We look for a volume per atom of 13.75 Å³, within 0.60 Å³, among 10 crystals of three elements. The volume per atom is calculated with SevenNet-l3i5 in SevenNet, one candidate at a time.

Here is the mean atomic mass of each candidate. These values are already known.

```json
[
  {"candidate": "YAlO3 (P3m1)", "mean atomic mass (u)": 32.78},
  {"candidate": "Al3Ni2Ru (P-3m1)", "mean atomic mass (u)": 49.90},
  {"candidate": "Al3GaSb4 (P-43m)", "mean atomic mass (u)": 79.71},
  {"candidate": "AgIrW2 (Pmm2)", "mean atomic mass (u)": 166.94},
  {"candidate": "Cu2PbO2 (I4_1/amd)", "mean atomic mass (u)": 73.26},
  {"candidate": "Ga2CoO4 (spinel)", "mean atomic mass (u)": 37.48},
  {"candidate": "TaCo2Ir (P4/mmm)", "mean atomic mass (u)": 122.76},
  {"candidate": "GePb2C (P-4m2)", "mean atomic mass (u)": 124.76},
  {"candidate": "AlIn2N3 (Cmc2_1)", "mean atomic mass (u)": 49.77},
  {"candidate": "AlCo2Ni (I4/mmm)", "mean atomic mass (u)": 50.89}
]
```

We can lean on earlier results for crystals of three elements. In those, crystals with a higher mean atomic mass mostly had a larger volume per atom. The choice follows this trend. Our first calculation is for Al3GaSb4. It gives 30.11 Å³. The result is too high. We move to a lower mean atomic mass and take Ga2CoO4 (37.48 u). It gives 10.79 Å³. Using a straight line through the last two results, we aim for a mean atomic mass near 43.95 u. The best match left is AlIn2N3, at 49.77 u. It gives 14.01 Å³. So the search ends here, after three runs. This is the crystal we wanted.